## Worked example: the biaxial strain in its plane at which LaBr2 (single layer) reaches a given density of states near the Fermi level

Worked exercise: using PBE in GPAW 26.7.0, determine the biaxial strain in its plane for which the density of states near the Fermi level of LaBr2 (single layer) equals 1.54 states/eV per atom to within 0.01 states/eV per atom. The settings at which a run can be made are 0, +1, +2 and +4 %, and none besides.

Starting at 0 %, the result is 1.52 states/eV per atom.

With the first run made at a limit of the range and its value too low, settings on only one side are left for consideration. +1 % is selected next. The result is 1.54 states/eV per atom. This lies within the tolerance, so we are finished after two runs.